Searching over the strain along [0001] under uniaxial stress for a target volume per atom in MoP (WC type)

Here the aim is to adjust the strain along [0001] under uniaxial stress until the volume per atom of MoP (WC type) comes within 0.01 Å³ of 14.19 Å³. Each run is a calculation with PBEsol in VASP. Only the settings -0.8, 0, +0.8 and +1.6 % are available for the calculations.

At -0.8 %, the calculated value is 14.11 Å³.

The current value is too low. From physics we expect the following: stretching a crystal usually gives it more volume. Following this, we continue with +0.8 % and obtain 14.19 Å³. This lies within the tolerance, and we stop the search at this point.